At which share of Ga replaced by Sc does the band gap of GaInCu2O4 (P-3m1) reach 0.49 eV, within 0.02 eV? Calculations with PBE in GPAW 26.7.0 are used to find out. Before these calculations, the crystal structures were relaxed with PBEsol. The available settings are limited to 0, 33.3, 66.7 and 100 %.

The search opens with a run at 66.7 %. The result is 0.74 eV. Since the result is above the target and one run cannot show the way, the next run is at 0 %. It comes out at 0.49 eV. This result is within tolerance, and the search is done.